Crystals of three elements screened for a target band gap

Out of 12 crystals of three elements, one with a band gap of 6.22 eV is wanted, within 0.20 eV. The band gap of each candidate is calculated separately, with HSE06@PBE in GPAW 26.7.0. The structures used here come from an earlier relaxation with r2SCAN. Each candidate's mean atomic mass is already available and is shown in the table below.

```json
[
  {"candidate": "YClO (P4/nmm)", "mean atomic mass (u)": 47},
  {"candidate": "SnSiO4 (Pmmm)", "mean atomic mass (u)": 35},
  {"candidate": "NaNbO3 (R-3)", "mean atomic mass (u)": 33},
  {"candidate": "MgCd2S3 (P6_3mc)", "mean atomic mass (u)": 58},
  {"candidate": "SiGeO4 (P6_3)", "mean atomic mass (u)": 27},
  {"candidate": "ZnCd3Te4 (Amm2)", "mean atomic mass (u)": 114},
  {"candidate": "Si5Ge7P16 (P1)", "mean atomic mass (u)": 41},
  {"candidate": "Li2PtCl6 (Fm-3m)", "mean atomic mass (u)": 47},
  {"candidate": "CaTeO4 (Cmcm)", "mean atomic mass (u)": 39},
  {"candidate": "K2SnBr6 (Fm-3m)", "mean atomic mass (u)": 75},
  {"candidate": "KClO3 (R3m)", "mean atomic mass (u)": 25},
  {"candidate": "NaNbO3 (Amm2)", "mean atomic mass (u)": 33}
]
```

The selection is guided by a trend seen in earlier results for crystals of three elements: a higher mean atomic mass mostly comes with a smaller band gap.

1. Starting with KClO3, the calculated band gap is 6.70 eV.
2. The result is above the target. We therefore move to a crystal with a higher mean atomic mass, namely NaNbO3 (R-3) (33 u), which gives 6.10 eV.

That value is close enough to 6.22 eV, so this crystal is the one sought, found after two runs.